Films that contain strontium: screening by surface energy

Candidates are 11 films that contain strontium. Want surface energy at 0.64 J/m², within 0.03 J/m². CHGNet 0.3.0 in the chgnet package, one at a time.

The table lists the mean nearest-neighbour distance for each candidate. These values come from earlier calculations.

```
candidate	crystal structure	film	mean nearest-neighbour distance (Å)
Sr2MgWO6(100)	I4/m	8.2 Å	2.01
SrPbTe2(11-20)	R-3m	4.7 Å	3.08
SrTiO3(100)	I4/mcm	5.6 Å	1.98
SrSnO3(001)	Pnma	5.8 Å	2.10
SrCu2O3(100)	Cmmm	6.0 Å	2.01
Sr2ZnWO6(010)	P2_1/c	11.2 Å	2.02
SrCu2Sb2(100)	P4/nmm	4.5 Å	2.69
Sr2TiSnO6(100)	I4/m	8.5 Å	2.06
Sr2CdPt2(100)	Immm	6.8 Å	2.84
Sr2PdO3(010)	Immm	7.9 Å	2.19
SrCo2As2(101)	I4/mmm	11.3 Å	2.47
```

Among films that contain strontium, earlier results link a larger mean nearest-neighbour distance to a lower surface energy in most cases. The choice follows this. SrSnO3(001) first. Result: 0.81 J/m². Too high. Next comes Sr2PdO3(010), whose mean nearest-neighbour distance is larger at 2.19 Å. Its result is 0.64 J/m². Sr2PdO3(010): 0.64 J/m². On target. Finished.